The aim of this search is to find the biaxial strain in the (001) plane at which the density of GeSnSe4 (I-4) reaches 4.390 g/cm³, within 0.006 g/cm³. Each run is a PBE calculation in GPAW 26.7.0. The set of settings for which runs can be carried out is fixed to -0.75, 0, +0.75 and +1.5 %.

The starting point is 0 %, and the result there is 4.404 g/cm³. A result that is too high can be corrected with a known relation, namely that stretching a crystal usually lowers its density. Following it, the search continues at +1.5 %, which gives 4.341 g/cm³.

The runs at 0 % and +1.5 % bracket the target. A run at +0.75 %, which lies between them, gives 4.372 g/cm³. The target of 4.390 g/cm³ lies between the results for 0 % and +0.75 %, which are neighbouring settings, but neither result is within the tolerance. The closest is 0 %, with 4.404 g/cm³. A straight line between the two results reaches the target at about +0.33 %.

Each run mentioned above is summarised in the table that follows, in the order it was made.

| strain (%) | density (g/cm³) |
|---|---|
| 0 | 4.404 |
| 1.5 | 4.341 |
| 0.75 | 4.372 |